For Ca4LiB3N6 (Im-3m), we seek the share of Ca replaced by Mg at which the lattice parameter a comes to 7.033 Å within 0.020 Å, using PBEsol calculations in the unnamed code. Calculations are available only at 0, 25, 50, 75 and 100 %, so the answer must be chosen from these settings.

The search begins at 100 % with a value of 6.617 Å.

A value below the target at the extreme first setting leaves only the settings on one side. Of these, 75 % comes next and yields 6.706 Å.

Moving on in the same direction to 25 % gives 6.918 Å, since the previous step had not gone far enough.

Still short of the target, the search continues in the same direction at 0 %, which yields 7.038 Å.

With this result inside the tolerance, the search stops.

An interpolation between runs gives about 1.0 % as the setting for exactly 7.033 Å.

A complete list of the runs, in the order they were made, appears in the table below.

\begin{tabular}{lr}
\hline
share replaced (\%) & a (Å) \\
\hline
100 & 6.617 \\
75 & 6.706 \\
25 & 6.918 \\
0 & 7.038 \\
\hline
\end{tabular}